Matching a wanted Debye temperature within a set of crystals that contain iron

The target is a Debye temperature of 683.40 K, within 10.00 K. There are 15 crystals that contain iron to choose from. Each is calculated in turn with r2SCAN in VASP 6.6.1. The table below gives the mean atomic mass of each candidate, which is already known.

```
candidate         structure  mean atomic mass (u)
BaFeO3     cubic perovskite                 48.23
FePd3            Cu3Au type                 93.78
SrFeO3     cubic perovskite                 38.29
CaMgFeH6              F-43m                 14.03
VFeSb          half-Heusler                 76.18
TiAlFeCo              F-43m                 47.41
FeSe2                  Pnnm                 71.26
V2FeW               Heusler                 85.39
KFeF3      cubic perovskite                 30.39
TaFeSb         half-Heusler                119.52
VAlFe2              Heusler                 47.40
FeSi                  P2_13                 41.97
NbFeSb         half-Heusler                 90.17
Fe3As            Cu3Au type                 60.61
FeCo3            Cu3Au type                 58.16
```

Among crystals that contain iron, a higher mean atomic mass mostly goes with a lower Debye temperature. This follows from earlier results and guides the search. FeSe2 is the first candidate. It gives 485.37 K. This is under the target. Next is KFeF3, with a lower mean atomic mass of 30.39 u. The result is 444.09 K. For KFeF3, the value moved away from the target. The rule of thumb fails here, and the mean atomic mass alone does not decide the result. The search continues. Since the value is too low, we move to a lower mean atomic mass. The candidate is CaMgFeH6 (14.03 u), which gives 686.81 K. This crystal is the one we looked for. The search ends here.